Among 10 crystals of three elements, we look for one with a Debye temperature of 173.2 K within 8.0 K. PET-OMAD-S calculations in UPET handle one candidate after the other.

The following table lists the mean nearest-neighbour distance for each candidate, taken from earlier calculations.

| candidate | mean nearest-neighbour distance (Å) |
|---|---|
| Mo2Si3Ge (Aem2) | 2.59 |
| Ba4Te3Se (Pm-3m) | 3.43 |
| Ti5Se2S2 (C2/m) | 2.47 |
| Al2InPt (P-3m1) | 2.57 |
| Zr4AlCd (P-6m2) | 2.84 |
| Zn5SeS4 (Cm) | 2.33 |
| YPb3S4 (Pm-3m) | 2.90 |
| TaNbC (P3m1) | 2.18 |
| AlGaCu (Pmmm) | 2.49 |
| Pt6Si2Ge (Cmcm) | 2.46 |

This trend holds for crystals of three elements in earlier results: as the mean nearest-neighbour distance gets larger, the Debye temperature mostly gets lower. It guides which candidate comes next.

1. For Zr4AlCd, the first candidate, the calculation yields 291.1 K.
2. The result exceeds the target. We pick YPb3S4, with a larger mean nearest-neighbour distance of 2.90 Å, and obtain 197.4 K.
3. Since the value is too high, we move to a larger mean nearest-neighbour distance and calculate Ba4Te3Se (3.43 Å), which yields 173.7 K.

With this result inside the tolerance, the search is complete.